Volume per atom of crystals that contain bismuth and selection of a candidate

The aim is to identify which of 11 crystals that contain bismuth has a volume per atom of 14.583 Å³, within 0.900 Å³. The volume per atom is calculated for one candidate at a time with PET-MAD-S 1.6 in UPET.

The table below lists the candidates together with their mean atomic mass, which is available beforehand.

| candidate | mean atomic mass (u) |
|---|---|
| AgBiS2 (R3m) | 95 |
| AlAg6Bi (Pmm2) | 110 |
| Al2Ga2Bi2SbP (C2) | 96 |
| YBiO3 (P3m1) | 69 |
| Pb2Bi2Te5 (Cm) | 163 |
| Cs2CuBiBr6 (P4/mmm) | 102 |
| GeBiSbTe4 (C2/m) | 131 |
| Cs2NaBiI6 (Fm-3m) | 126 |
| Ga3InBiAs3 (Amm2) | 95 |
| Sr2TaBiO6 (Amm2) | 66 |
| CuBiF4 (R-3m) | 58 |

Earlier results for crystals that contain bismuth show that those with a higher mean atomic mass mostly have a larger volume per atom. This is used to guide the choice of candidates. Starting with Sr2TaBiO6, a value of 16.685 Å³ was obtained. Since the value was above the target, CuBiF4 was tried next, with a lower mean atomic mass of 58 u. The result was 14.017 Å³. The result lies within the tolerance, and the crystal is taken as the one that was looked for.